The question was which biaxial strain in the (001) plane gave Si3GeO8 (C2) a density of 2.608 g/cm³, within 0.005 g/cm³. It was answered with calculations using PBE in VASP 6.6.1. The workflow allowed runs at -1, -0.5, 0, +0.5 and +1 % and at no other settings.

The first run, at 0 %, gave 2.565 g/cm³.

The current value was too low, and stretching a crystal usually lowers its density. Accordingly, -1 % was chosen as the next setting. Its run gave 2.618 g/cm³.

Since the target fell between the values at -1 % and 0 %, -0.5 % was chosen next. It gave 2.592 g/cm³.

Between the neighbouring settings -1 % and -0.5 % the result crossed the target of 2.608 g/cm³, but neither setting gave a value within the tolerance, so no setting was found. The closest was -1 % at 2.618 g/cm³. On a straight line between the two results, the target was reached at about -0.81 %.

For reference, the runs described above are listed below in the order in which they were made.

```
strain (%)  density (g/cm³)
0                     2.565
-1                    2.618
-0.5                  2.592
```